### A crystal with the target band gap among crystals that contain sulfur

The aim of this search is a band gap of 1.245 eV within 0.050 eV among 10 crystals that contain sulfur. The band gap of each candidate was calculated individually with PBE+D3 in GPAW 26.7.0. Prior to these calculations, the crystal structures were relaxed with LDA. I used the already known mean atomic masses of the candidates, collected in the following table.

```
candidate      structure  mean atomic mass (u)
Zn5CdSe3S3            Cm                  64.4
Zn3SeS2               Cc                  56.5
InCuSeS       I2_12_12_1                  72.3
Mg2Cd2SeS3          Pmm2                  56.1
Mg3SeS2            P-3m1                  36.0
Be2Cd2SeS3          Pmm2                  52.2
Zn5CdTeSe3S2          Cm                  72.3
Li2In2Se3S            C2                  64.1
Zn2Cd2SeS3          Pmm2                  66.3
In2Au2Se3S            C2                 111.6
```

Among crystals that contain sulfur, a higher mean atomic mass has mostly gone with a smaller band gap in earlier results, and I chose candidates accordingly.

The first candidate is Be2Cd2SeS3, whose band gap comes out as 1.633 eV. Since the result exceeds the target, the next candidate has a higher mean atomic mass. I took Li2In2Se3S (64.1 u) and obtained 1.854 eV. This does not follow the rule of thumb: Li2In2Se3S lies further from the target. The mean atomic mass alone therefore does not decide the result, and I continued. To bring the result down, I turned to InCuSeS, which has a higher mean atomic mass of 72.3 u. Its result is 0.000 eV. A straight line through the last two results puts the target at a mean atomic mass of about 66.8 u. Of the remaining candidates, Zn2Cd2SeS3 comes nearest (66.3 u), and it gives 1.293 eV. With this result, the crystal meets the target value 1.245 eV, and no further candidates were needed.